The target is a lattice parameter c of 5.4665 Å for SnGeSiC (Pmm2), with a tolerance of 0.0200 Å. The setting varied is pressure. Each run is a PBE calculation in VASP 6.6.1. Calculations can be run at 0, 4, 8 and 16 GPa and at no other settings.

The first run, at 4 GPa, gives 5.5407 Å.
The value so far is too high. It is known that pressure usually shortens the lattice parameters. The next setting is therefore 8 GPa. It gives 5.4585 Å.
The result meets the target within the tolerance. No further runs are needed.
Interpolation between the runs puts an exact value of 5.4665 Å at about 7.61 GPa.